Which strain along [1-100] under uniaxial stress brings the minimum direct gap of S (P3_221) to 3.204 eV, give or take 0.005 eV? The calculations below, done with HSE06 in VASP, settle it. The crystal structures had been relaxed with PBE+D3(BJ) before these calculations. As for the grid, it covers -3, -1.5, 0, +1.5 and +3 % and nothing in between, since no other settings could be run.

At 0 %, the first calculation comes out at 3.186 eV. Since the value is too low and a single point gives no direction, I tried +3 % next, which gives 3.227 eV. Drawing a straight line through the last two points puts the target near +1.3 %. At +1.5 %, the closest setting available, the result is 3.204 eV. With that, the target is met within tolerance and no further runs are needed.